Which of 9 crystals of space group Im-3m has a density of 3.5 g/cm³, within 0.4 g/cm³? To answer this, the density of one candidate after another is calculated with PBE in VASP. The mean atomic mass is already known for each candidate and is listed in the following table.

```
candidate  mean atomic mass (u)
TaAl4                     57.78
AuPd3                    129.06
Ti4B                      40.46
W3Si                     144.90
CsRh3                    110.41
TiH4                      10.38
ZnCl4                     41.44
RbSi6                     36.28
Al4CoNi3                  42.87
```

The search is guided by a trend seen in earlier results for crystals of space group Im-3m, where a higher mean atomic mass mostly comes with a higher density. For Al4CoNi3, the first candidate, the result is 5.9 g/cm³. To bring the value down toward the target, we move to a lower mean atomic mass with TiH4, whose mean atomic mass is 10.38 u. Its result is 2.2 g/cm³. A straight line through the last two results puts the target at a mean atomic mass of about 21.80 u. Of the crystals left, RbSi6 comes nearest (36.28 u), and it gives 2.7 g/cm³. The result lies below the target, so the next choice is ZnCl4, with a higher mean atomic mass of 41.44 u. This gives 3.0 g/cm³. After four runs, the search ends without a match. The results so far, taken together with the rule that guided the search, indicate that the wanted crystal should have a mean atomic mass between 41.44 u and 42.87 u. None of the untried candidates falls in that range, however. The closest result was that of ZnCl4, at 3.0 g/cm³.